Searching among crystals that contain zinc for a given band gap

Calculations with PBEsol in CP2K are used to find which of 12 crystals that contain zinc reaches a band gap of 0.88 eV, within 0.10 eV. We go through the candidates one by one. These results rest on structures relaxed with r2SCAN, which is another method than the one used here.

We start from what is known. The following table lists the mean atomic mass of each candidate.

```
candidate          mean atomic mass (u)
MgZn2O3 (Imm2)                     33.8
MgZnCd2Se4 (Amm2)                  78.8
Zn2CdO3 (I4/mmm)                   48.5
ZnSiO3 (R-3)                       28.3
ZnCdW4O10 (Amm2)                   67.1
SrZnO2 (Cmcm)                      46.2
ZnGa2SnN4 (Pm)                     47.4
ScZn3InO6 (R3m)                    41.1
MgZn4S5 (R3m)                      44.6
InGaZnO4 (R3m)                     44.8
Zn9Cd (Amm2)                       70.1
Hf4ZnCdO10 (Amm2)                  65.7
```

For crystals that contain zinc, earlier results suggest a pattern. Where the mean atomic mass is higher, the band gap is mostly smaller. We let this guide the search.

1. The search opens with Hf4ZnCdO10, whose band gap turns out to be 3.57 eV.
2. Too high. To bring the value down, we move to a higher mean atomic mass. The next candidate is MgZnCd2Se4 with 78.8 u, and it gives 0.86 eV.

This is within the tolerance of the target, so this crystal is the one we were looking for.